Identifying a crystal of specified mean nearest-neighbour distance among crystals of space group Fddd

Calculations with PBEsol, performed in VASP for one candidate at a time, are used to find which of 16 crystals of space group Fddd has a mean nearest-neighbour distance of 2.579 Å to within 0.020 Å. The candidates are listed below together with their mean atomic mass, which is known beforehand.

| candidate | mean atomic mass (u) |
|---|---|
| K2VAgSe4 | 69.1 |
| TiGe2 | 64.4 |
| Al2Ru | 51.7 |
| Ga2Ru | 80.2 |
| Tl2Ru | 169.9 |
| K2VAgTe4 | 93.4 |
| RuB2 | 40.9 |
| K3Ca2SbO6 | 34.6 |
| Cs2Pd3Se4 | 100.1 |
| AgAuTe | 144.1 |
| Al2Co | 37.6 |
| TaSi2 | 79.0 |
| Cs2NbCuSe4 | 92.3 |
| Mg2Cu | 37.4 |
| Nb | 92.9 |
| NbSi2 | 49.7 |

Earlier results for crystals of space group Fddd show that those with a higher mean atomic mass mostly have a larger mean nearest-neighbour distance. This guides the choice of candidates.

1. The search begins with Al2Co, which gives 2.409 Å.
2. Since the result is too low, the search moves to a higher mean atomic mass. The candidate K2VAgSe4, whose mean atomic mass is 69.1 u, gives 2.593 Å.

This result matches the target within the tolerance, so the crystal is the one being looked for. The search required two runs.